This search looks for the biaxial strain in the (001) plane at which the density of CaO (rock salt) comes to 3.173 g/cm³, within 0.009 g/cm³, using PBE in VASP. The search is limited to the settings 0, +1, +2 and +3 %.

Starting at +1 %, the calculation gives 3.240 g/cm³. The value so far is too high. Since stretching a crystal usually lowers its density, the search moves to +3 %, which gives 3.147 g/cm³.

A straight line through the last two runs reaches the target at about +2.4 %. The nearest available setting is +2 %, which gives 3.193 g/cm³. The search ends without a match. +2 % and +3 % are adjacent settings whose results enclose the target of 3.173 g/cm³, but neither lies within the tolerance. The best result comes from +2 %, which gives 3.193 g/cm³. Interpolating linearly, the target corresponds to about +2.4 %.

For reference, the following table lists the runs described above in chronological order.

| strain (%) | density (g/cm³) |
|---|---|
| 1 | 3.240 |
| 3 | 3.147 |
| 2 | 3.193 |